Crystals of the NiAs type: locating a crystal by its maximum zone-centre phonon frequency without LO shift

Among 11 crystals of the NiAs type, I searched for a maximum zone-centre phonon frequency without LO shift of 189.39 cm⁻¹ within 10.00 cm⁻¹, running MACE-MPA-0 in MACE 0.3.16 for one candidate at a time. Known mean nearest-neighbour distances from earlier calculations, per candidate:

```
candidate  mean nearest-neighbour distance (Å)
NiS                                       2.38
TiCu                                      2.49
NiPd                                      2.63
TaS                                       2.52
ZrTe                                      2.91
InSn                                      3.10
NiP                                       2.34
CoB                                       1.95
NiTe                                      2.68
NiSn                                      2.60
KI                                        3.61
```

For crystals of the NiAs type, previous results show a trend: larger mean nearest-neighbour distance, mostly lower maximum zone-centre phonon frequency without LO shift. The choice of candidates follows it.

Starting with NiSn, the maximum zone-centre phonon frequency without LO shift comes out as 233.01 cm⁻¹. Since the value is too high, a larger mean nearest-neighbour distance is needed. NiPd, with 2.63 Å, gives 251.23 cm⁻¹. The rule of thumb fails for NiPd: its result is further from the target, so mean nearest-neighbour distance is not all that counts. Since the value is too high, a larger mean nearest-neighbour distance is needed. NiTe, with 2.68 Å, gives 195.00 cm⁻¹. That is close enough to 189.39 cm⁻¹ to be within the tolerance, so this crystal is the one sought.